We ask at which biaxial strain in its plane the electron affinity of Bi5SbS9 (single layer) reaches 5.207 eV within 0.020 eV, and answer this with HSE03 calculations in VASP. Before these calculations, the crystal structures are relaxed with PBE. We compute this quantity only at 0, +1, +2 and +3 %.

The first run, at +2 %, gives 5.448 eV. This is too high, and a single run does not show which way to go, so we add a second run at +1 %, which gives 5.338 eV. A linear estimate from the last two runs puts the target near -0.2 %, so we run at 0 %, the closest available setting, and obtain 5.216 eV. This run satisfies the tolerance and completes the search.